Crystals of space group I4/mmm that contain palladium: identification of a crystal with a specified formation energy

Among 12 crystals of space group I4/mmm that contain palladium, a crystal with a formation energy of -0.4253 eV/atom, within 0.0300 eV/atom, was sought. The formation energy was calculated for one candidate at a time with PBE in Quantum ESPRESSO.

The candidates and their volumes per atom, as obtained in earlier calculations, are as follows.

```
candidate	volume per atom (Å³)
AuPdSn	19.52
CaPd2Ge2	19.26
CuPdSn	17.18
Hf2Pd	19.61
Cs2HgPdCl6	32.21
PdIr2	14.79
CoPd2Si6	15.00
Co2PdSi6	13.84
YPd2B2C	12.82
HfPd2	17.18
CaPd2As2	19.54
Co2Pd	12.51
```

Among crystals of space group I4/mmm that contain palladium, a larger volume per atom has mostly gone with a lower formation energy in earlier results, and the selection was made accordingly. The calculation for CaPd2As2, taken first, yields -0.7173 eV/atom. The value lies below the target. PdIr2, whose volume per atom is smaller at 14.79 Å³, was calculated next and gives 0.0946 eV/atom. Too high. Moving to a larger volume per atom, the next candidate is AuPdSn (19.52 Å³), which yields -0.3030 eV/atom. The search ended without a match. From the results obtained and the selection rule, the target crystal is expected to have a volume per atom between 19.52 Å³ and 19.54 Å³, but none of the untried candidates falls in this interval. The closest value was obtained for AuPdSn, at -0.3030 eV/atom.